**Search over pressure for a target lattice parameter a in GeSb2Se4 (I-4m2)**

The question here is at which pressure the lattice parameter a of GeSb2Se4 (I-4m2) reaches 5.755 Å, within 0.002 Å. We answer it with calculations using PBE in CP2K. Results can be looked up for the settings 0, 0.5, 1 and 1.5 GPa, but not for any intermediate setting.

The search begins with a run at 0 GPa. The result is 5.771 Å. At this point the result is too high. It is known that pressure usually shortens the lattice parameters. The search therefore continues with 1 GPa, and the value becomes 5.738 Å.

A linear estimate from the last two runs puts the target near 0.48 GPa. We use the closest available setting, 0.5 GPa, and get 5.754 Å. With this result the target of 5.755 Å is met, and the search ends.